### Identification of a crystal with a given mean nearest-neighbour distance among crystals that contain oxygen

It was to be determined which of 10 crystals that contain oxygen has a mean nearest-neighbour distance of 1.9751 Å within 0.0100 Å. Candidates were calculated one after the other using SIESTA at the revPBE level. The mean atomic mass, already known for each candidate, is listed in the following table.

| candidate | structure | mean atomic mass (u) |
|---|---|---|
| TcO2 | P2_1/c | 43.00 |
| SnO2 | P6_222 | 50.24 |
| InAg3O2 | Pmma | 78.40 |
| Ba2TiPbO6 | Fm-3m | 62.57 |
| NaNbO3 | R3m | 32.78 |
| TiSnPb2O6 | Fm-3m | 67.70 |
| Zr2SnPbO6 | P4/mmm | 60.44 |
| LuGa3O6 | R3 | 48.01 |
| La2HgSnO6 | R-3 | 69.31 |
| Ru3WO8 | Cmmm | 51.25 |

Among crystals that contain oxygen, a higher mean atomic mass has mostly been found together with a larger mean nearest-neighbour distance in earlier results. The choice of the next candidate is guided by this. The first candidate was La2HgSnO6, for which a mean nearest-neighbour distance of 2.2070 Å was obtained. The value exceeds the target. Accordingly, TcO2, whose mean atomic mass is lower at 43.00 u, was calculated next and yielded 1.9780 Å. The target of 1.9751 Å is thus met within the tolerance, and the search is concluded after two runs.